The aim is to find the pressure at which the lattice parameter a of In4Sb3As (P-4m2) comes to 4.469 Å, within 0.004 Å. Calculations with PET-OMAD-S in UPET 0.3.1 are used for this. Runs may be made at 0, 1, 2 and 3 GPa. No other settings are possible.

The first run, at 0 GPa, gives 4.530 Å. The value obtained is too high. Physically, pressure usually shortens the lattice parameters. The search accordingly proceeds to 1 GPa, with a result of 4.498 Å.

By a linear estimate from the last two runs, the target lies near 1.9 GPa. The closest available setting, 2 GPa, gives 4.471 Å. This is within the tolerance, and the search ends here.